Target: longitudinal speed of sound equal to 4.6 km/s within 0.1 km/s, among 10 crystals of space group P-42m. Method PBEsol, code GPAW, one candidate per run. The mean atomic mass of each candidate is already known:

```
candidate,mean atomic mass (u)
Li2VCuS4,32.1
Cd4Te2SeS,102.0
Zn4Te2SeS,78.5
Ga5CuS8,47.8
Hg4TeSe2S,140.0
Li2HgI4,103.2
Zn4TeSeS2,66.5
ZnIn2S4,60.5
ZnIn2Se4,87.3
Cd4TeSe2S,95.9
```

Earlier results for crystals of space group P-42m show that those with a higher mean atomic mass mostly have a lower longitudinal speed of sound. That guides the choice here.

Cd4Te2SeS first: 3.5 km/s.

Below target, so the next candidate has a lower mean atomic mass: Zn4TeSeS2 at 66.5 u. It gives 4.6 km/s.

This crystal meets the target within the tolerance. Total: two runs.